Finding the biaxial strain in the (100) plane that gives BaTiO3 (P4mm) the wanted maximum zone-centre phonon frequency without LO shift

At which biaxial strain in the (100) plane does the maximum zone-centre phonon frequency without LO shift of BaTiO3 (P4mm) reach 539.66 cm⁻¹, within 3.00 cm⁻¹? We answer this with PET-OMAD-S calculations in UPET 0.3.1. We pick the answer from 0, +0.8, +1.6 and +2.4 %, because those are the only settings we can run.

Our first run uses +2.4 % and returns 560.35 cm⁻¹.

We begin at the edge of the range and get a value that is too high. This leaves one direction open, so we continue with +0.8 % and obtain 531.41 cm⁻¹.

From the last two runs, a linear estimate gives about +1.26 %. The nearest setting we can use is +1.6 %, and it gives 545.71 cm⁻¹.

Between +0.8 % and +1.6 % there is no further setting to try, and neither result falls within the tolerance of the target. The best we have is +1.6 %, which gives 545.71 cm⁻¹. Interpolating linearly, 539.66 cm⁻¹ would lie at about +1.26 %.